The question here is which pressure brings the lattice parameter c of TaSO (Cmmm) to 3.2302 Å, within 0.0020 Å. We answer it with PET-OMat-S calculations in UPET 0.3.1. Runs are possible at 0, 2, 4, 6 and 8 GPa, and at no other settings.

The search opens at 0 GPa, with a result of 3.2465 Å. With the current value too high, we can use a simple physical fact. Pressure usually shortens the lattice parameters. Following this, the search moves to 2 GPa and obtains 3.2362 Å.

On a straight line through the last two points, the target sits at about 3.2 GPa. The closest setting available is 4 GPa, with a result of 3.2263 Å. Neither 2 GPa nor 4 GPa works. These neighbouring settings give results on either side of the target of 3.2302 Å, but both fall outside the tolerance. The best we can do is 4 GPa, which gives 3.2263 Å, while a straight line between the two results crosses the target at about 3.2 GPa.